### Which of the sheets that contain tellurium has the wanted effective electron mass

Let us find, among 16 sheets that contain tellurium, one whose effective electron mass is 0.09 mₑ within 0.01 mₑ. We calculate the candidates one by one with r2SCAN+D3(BJ) in GPAW. We start from the minimum direct gap of the candidates, which earlier calculations provide:

| candidate | form | minimum direct gap (eV) |
|---|---|---|
| WMoTe2S2 | 3 layers | 1.3 |
| BiTeCl | single layer | 2.2 |
| As2Te3 | 2 layers | 0.7 |
| GaIn3Te4 | 3 layers | 1.0 |
| WTeSe | 3 layers | 0.8 |
| BiSb3Te2Se4 | single layer | 1.2 |
| Al2TeSe | single layer | 2.5 |
| Sb2Te3 | single layer | 1.1 |
| InTe | 3 layers | 1.3 |
| Bi2Te3 | single layer | 1.5 |
| W3MoTeS7 | single layer | 1.8 |
| W2TeSe2S | single layer | 1.6 |
| BiTeI | 2 layers | 1.6 |
| MoTeS | single layer | 1.5 |
| BiSbTeSe2 | 2 layers | 0.9 |
| BiSb3Te5Se | 2 layers | 0.6 |

Among sheets that contain tellurium, a larger minimum direct gap has mostly gone with a larger effective electron mass in earlier results, which tells us where to look.

We start with InTe, which gives 0.32 mₑ. Since the result exceeds the target, the next candidate has a smaller minimum direct gap. This is As2Te3 (0.7 eV), which gives 0.09 mₑ. So this crystal is the one we were looking for.